# Control of the biaxial strain in the (0001) plane to set the density of Co2NiSiGe (P-6m2)

We determine the biaxial strain in the (0001) plane at which the density of Co2NiSiGe (P-6m2) reaches 7.292 g/cm³ within 0.030 g/cm³, using SevenNet-l3i5 calculations in SevenNet. Calculations are available only at the following settings: -3, -1.5, 0, +1.5 and +3 %.

An initial run at 0 % gives 7.455 g/cm³. The current value is too high. Since stretching a crystal usually lowers its density, the next run uses +3 % and gives 7.141 g/cm³. Taking the last two results as linear gives about +1.6 % for the target. The nearest available setting is +1.5 %, with 7.291 g/cm³. This meets the target of 7.292 g/cm³ within tolerance, and the search stops.

The following table gives each run described above, in the order in which it was made.

```
strain (%),density (g/cm³)
0,7.455
3,7.141
1.5,7.291
```